The question was at which biaxial strain in the (0001) plane the band gap of ZrHf2Se5S (P3m1) reached 0.30 eV, within 0.01 eV. We answered it with PBE calculations in GPAW 26.7.0. We did not relax the structures here. That had been done earlier with PBE+D3(BJ). The answer had to come from runs at 0, +0.5, +1 and +1.5 %. Those were the only settings allowed.

We started at 0 %. The result was 0.23 eV. The first run had used the setting at one end of the range. Its result was too low. Only settings on one side were left. The next was +1 %. It gave 0.32 eV. One result at 0 % was on one side and one at +1 % on the other. We ran at +0.5 %, between them, and got 0.30 eV. That met the tolerance. The search was over after three runs.